The task is to find the pressure at which LuAuSn (half-Heusler) has a volume per atom of 23.830 Å³, to within 0.040 Å³. Calculations with PBE, run in VASP, are used for this. The admissible settings are 0, 1, 2 and 3 GPa, and no values between them are computed.

At 0 GPa, the starting point, the result is 24.623 Å³.

The value so far is too high. Since pressure lowers the volume per atom, the next setting is 1 GPa, which gives 24.337 Å³.

From a linear estimate based on the last two runs, the target should be reached at roughly 2.8 GPa. The nearest available setting is 3 GPa, so the next run is made there. It gives 23.824 Å³.

This meets the target of 23.830 Å³ within the tolerance. The search is complete.

All runs described above are collected in the following table in the order of execution.

| pressure (GPa) | volume per atom (Å³) |
|---|---|
| 0 | 24.623 |
| 1 | 24.337 |
| 3 | 23.824 |